The question is this. Which of 9 crystals that contain zinc has a minimum direct gap of 3.8 eV, within 0.1 eV? The minimum direct gap is calculated for one candidate at a time, with PBE in the unnamed code. The table below gives the volume per atom of each candidate, taken from earlier calculations.

| candidate | volume per atom (Å³) |
|---|---|
| MgZn2S3 (Pmm2) | 21.1 |
| MgZn2SeS2 (P3m1) | 22.3 |
| Zn3PbTe2SeS (Cm) | 28.2 |
| ZnSiO3 (R-3) | 9.3 |
| CaZnAsI (R3m) | 31.5 |
| ZnCd3Sn2Se5S (P3m1) | 30.3 |
| Mg4ZnO5 (R-3m) | 9.7 |
| TiZnCu2S4 (I-4) | 19.3 |
| ZnPtF6 (R-3) | 13.3 |

Earlier results suggest a rule that holds for crystals that contain zinc. Where the volume per atom is larger, the minimum direct gap is mostly smaller. We follow this rule in choosing candidates.

We begin with Mg4ZnO5. The result is 3.2 eV. This is too low. The next candidate should have a smaller volume per atom. We take ZnSiO3, with a volume per atom of 9.3 Å³. It gives 3.8 eV. The result matches the target of 3.8 eV. This crystal is the one sought.